The target is a volume per atom of 12.869 Å³, within 0.600 Å³. There are 12 crystals that contain selenium to choose from. Candidates are calculated one by one, using SevenNet-l3i5 in SevenNet. For each candidate, the mean atomic mass is known in advance. It is shown below.

```
candidate       structure  mean atomic mass (u)
Ge3Bi2Te3Se3         C2/m                 114.1
SrCrPbBiSe6         F-43m                 103.0
GeSe4C                 C2                  66.8
Al2BiSe4           P4/nnc                  82.7
Zn3BeSeS3             R3m                  47.5
BeSe          zinc blende                  44.0
V2CoSe4              C2/m                  68.1
Cd2SeS               R-3m                  84.0
ZnSeO4               Cmcm                  34.7
Li3InSe2             Cmme                  48.9
Cu3SeC               Pmmm                  56.3
Zn2SeS                 Cm                  60.4
```

Earlier results cover crystals that contain selenium. In them, the volume per atom is mostly larger where the mean atomic mass is higher. This helps decide which candidate to try.

The search begins with V2CoSe4. The volume per atom is 16.965 Å³. The value is too high. The next crystal, Li3InSe2, has a lower mean atomic mass: 48.9 u. It gives 30.459 Å³. The result for Li3InSe2 moved away from the target. This goes against the rule of thumb. So the mean atomic mass is not all that counts. The search goes on. Since the value is too high, we move to a crystal with a lower mean atomic mass, namely ZnSeO4 at 34.7 u. Its result is 12.950 Å³. That is close enough to 12.869 Å³. So this crystal is the answer. It took three runs.